# AlFe3Ni3Sb (Amm2): finding the biaxial strain in the (001) plane that gives the wanted in-plane stress

We look for the biaxial strain in the (001) plane at which the in-plane stress of AlFe3Ni3Sb (Amm2) reaches -3.141 GPa, within 0.300 GPa, and answer this with SevenNet-l3i5 calculations in SevenNet 0.13.0. At present the workflow accepts just the settings -1.5, -0.75, +0.75 and +1.5 %.

At +0.75 %, the first calculation yields 1.397 GPa.

The result so far is too high. Since more stretching needs more tensile stress, the search moves to -1.5 %, which gives -3.082 GPa.

The run at -1.5 % gives -3.082 GPa and meets the target of -3.141 GPa. The search takes two runs.